**The mean nearest-neighbour distance of HfTeSe (C2/m) as a function of the biaxial strain in the (100) plane**

The question here is which biaxial strain in the (100) plane brings the mean nearest-neighbour distance of HfTeSe (C2/m) to 2.7238 Å within 0.0010 Å, and we address it with r2SCAN+D3(BJ) in the unnamed plane-wave code. Only the settings -1.5, -0.75, 0, +0.75 and +1.5 % were available for the calculations, and any answer must be drawn from them.

We begin at 0 %, which yields 2.7360 Å. The value so far was too high. Because stretching a crystal usually moves its atoms apart, the next run used −1.5 %, which gave 2.7239 Å. This meets the target of 2.7238 Å within the tolerance, and the search stops.